Let's find which strain along [100] under uniaxial stress brings the uniaxial stress of In2SiGeO7 (Cm) to -1.56 GPa, within 0.20 GPa. The calculations use PBEsol in VASP. Runs exist for -1.5, -0.75, +0.75 and +1.5 %. Those are the only settings we can pick from.

Starting at +0.75 %, the result is 0.84 GPa. The value so far is too high. We know that more stretching needs more tensile stress, so the next setting should lie on the side that corrects this. That points to -1.5 %, which gives -1.48 GPa. This result is within the tolerance, which ends the search.